# Setting the transverse strain of SiO2 (C222_1) through the strain along [100] under uniaxial stress

The task is set for SiO2 (C222_1). At which strain along [100] under uniaxial stress does its transverse strain come to -0.12 %, within 0.03 %? Calculations with MACE-MPA-0 in MACE are used to answer this. The runs are limited to -2.4, -1.2, +1.2 and +2.4 %.

At +2.4 %, a first value of 0.34 % is obtained.

Too high a value was returned by the first run. That run had been made at an extreme setting. For this reason the remaining candidates all lie on one side, and +1.2 % is taken next. The result is 0.17 %.

From a linear estimate, the target is expected near -0.8 %. So -1.2 % is used, as the closest setting. The result is -0.12 %.

The target of -0.12 % is therefore reached within the tolerance. The search stops here.